To find which of 12 crystals that contain zirconium reaches a band gap of 1.801 eV to within 0.090 eV, candidates were calculated in turn using HSE06@PBE as implemented in GPAW 26.7.0. The crystal structures used in these calculations had previously been relaxed with PBE+D3(BJ).

The table below gives the known mean atomic mass of every candidate.

| candidate | mean atomic mass (u) |
|---|---|
| ZrHf2TeSeS4 (Cm) | 87.0 |
| ZrPtSe4 (P2/c) | 100.4 |
| Zr2Br7Cl (P1) | 77.7 |
| Zr2BrN2Cl (Pmm2) | 54.3 |
| Zr2Se3S (Cm) | 75.2 |
| ZrSn2S6 (C2/m) | 57.9 |
| Zr2Hf3Se10 (P-3m1) | 100.5 |
| ZrHfSn2S8 (Pm) | 63.6 |
| ZrSn4Se2S8 (P3m1) | 65.4 |
| Zr2SiGeO8 (Pmm2) | 34.3 |
| ZrPtS4 (P-1) | 69.1 |
| ZrHf2S6 (P-3m1) | 71.2 |

For crystals that contain zirconium, earlier calculations indicate that the band gap is mostly smaller where the mean atomic mass is higher. The search made use of this.

The search begins with ZrHf2S6, which gives 1.693 eV. The value being too low, the search turns to ZrPtS4, which has a lower mean atomic mass (69.1 u). Its calculated value is 1.724 eV. Its result meets the target of 1.801 eV within the tolerance, which identifies it as the crystal sought.